Calculations with PBE, performed in VASP 6.6.1, are used to determine the biaxial strain in the (0001) plane at which the mean nearest-neighbour distance of CdHgS2 (R3m) equals 2.567 Å to within 0.002 Å. Calculations are available only at the following settings: -2.4, -1.2, 0, +1.2 and +2.4 %.

The search begins at 0 %, where the result is 2.579 Å. The result up to this point is too high. Given that stretching a crystal usually moves its atoms apart, the setting -2.4 % is examined next. It gives 2.557 Å. A linear estimate from the last two runs places the target near -1.3 %. The closest setting available is -1.2 %, which yields 2.568 Å. With this result inside the tolerance, the search is complete after three runs.